# Looking through indium-doped crystals for a set value of substitution energy

Our target is a substitution energy of 0.556 eV, within 0.100 eV, among 12 indium-doped crystals. The substitution energy is calculated one crystal at a time with PBEsol in VASP 6.6.1.

From earlier calculations we already know the change in volume per atom of each candidate:

| candidate | crystal structure | defect | change in volume (%) |
|---|---|---|---|
| Y2MgC2 | P-6m2 | In-doped, cell of 35 atoms | 0.35 |
| ZnAl | WC type | In-doped, cell of 36 atoms | 1.61 |
| ZnCr2O4 | I4_1/amd | In-doped, cell of 28 atoms | 3.20 |
| Mo5SiB2 | I4/mcm | In-doped, cell of 32 atoms | 2.23 |
| CdCu2SiSe4 | I-4 | In-doped, cell of 32 atoms | 1.11 |
| Sr2CuAsO6 | Fm-3m | In-doped, cell of 40 atoms | 3.13 |
| BN | zinc blende | In-doped, cell of 54 atoms | 5.18 |
| CdSnAs2 | R-3m | In-doped, cell of 28 atoms | -0.17 |
| Sc2CdO4 | R3m | In-doped, cell of 28 atoms | 1.00 |
| Li2ZnPd4Sn | R-3m | In-doped, cell of 32 atoms | 1.85 |
| MgZn3O4 | P3m1 | In-doped, cell of 32 atoms | 2.60 |
| ZnSnSb2 | I-42d | In-doped, cell of 32 atoms | -0.49 |

Among indium-doped crystals, a larger change in volume per atom mostly goes with a higher substitution energy, according to earlier results. That helps us pick the next candidate.

We begin with In-doped BN, which gives 10.138 eV. That is too high, so next we take a crystal with a smaller change in volume per atom: In-doped CdSnAs2, whose change in volume per atom is -0.17 %. It gives 0.122 eV. Drawing a straight line through the two latest results, we expect the target near a change in volume per atom of 0.06 %. We take In-doped Y2MgC2 (0.35 %) and get -0.152 eV. For In-doped Y2MgC2, the value went the wrong way despite the rule of thumb. Clearly the change in volume per atom does not decide everything, and the search continues. Since the result is below the target, we pick In-doped Sc2CdO4, with a larger change in volume per atom of 1.00 %. Result: 0.601 eV. That matches 0.556 eV within the tolerance, so this crystal is our answer.